This example shows how to search 10 films that contain zirconium for a minimum direct gap of 3.11 eV, to within 0.10 eV, by calculating the minimum direct gap of one candidate at a time with PBEsol in VASP. Earlier calculations provide the following values of the mean nearest-neighbour distance for the candidates.

| candidate | crystal structure | film | mean nearest-neighbour distance (Å) |
|---|---|---|---|
| ZrHfO4(010) | P2_1/m | 7.1 Å | 2.0063 |
| BaZrS3(001) | Pnma | 10.4 Å | 2.5916 |
| ZrSnS4(110) | Imma | 10.3 Å | 2.4491 |
| BaLa2ZrO6(001) | P2_1/c | 12.0 Å | 2.1484 |
| Zr2HfS6(11-20) | P-3m1 | 7.0 Å | 2.4542 |
| ZrHfSeO3(010) | – | 10 Å, Se at the surface | 2.1990 |
| ZrSe2(100) | Pca2_1 | 6.7 Å | 2.5442 |
| ZrHf2O6(010) | – | 8 Å, Zr at the surface | 2.0110 |
| Cs2ZrI6(111) | Fm-3m | 20.0 Å | 3.1035 |
| SrZrO3(001) | Pnma | 5.8 Å | 2.0822 |

In earlier results for films that contain zirconium, the mean nearest-neighbour distance and the minimum direct gap mostly move in opposite directions, with a larger mean nearest-neighbour distance going with a smaller minimum direct gap. This tells us which candidate to pick.

1. First, ZrHfSeO3(010): the calculation gives 2.17 eV.
2. Too low. Following the rule of thumb, we move to a smaller mean nearest-neighbour distance and try ZrHfO4(010) (2.0063 Å), which gives 3.56 eV.
3. A linear estimate from the last two results suggests a mean nearest-neighbour distance of about 2.0687 Å. Among those left, SrZrO3(001) is nearest at 2.0822 Å. Its result is 3.41 eV.
4. The last two results define a straight line that reaches the target at a mean nearest-neighbour distance of about 2.2340 Å. BaLa2ZrO6(001), with 2.1484 Å, is the closest of the remaining crystals, and it gives 2.70 eV.

Here the search finishes, and it has not turned up the crystal we wanted. Based on our results and on the rule used to choose candidates, a mean nearest-neighbour distance between 2.0822 Å and 2.1484 Å would be expected, but none of the candidates still untried has one. Of everything we computed, SrZrO3(001)'s value of 3.41 eV was the closest.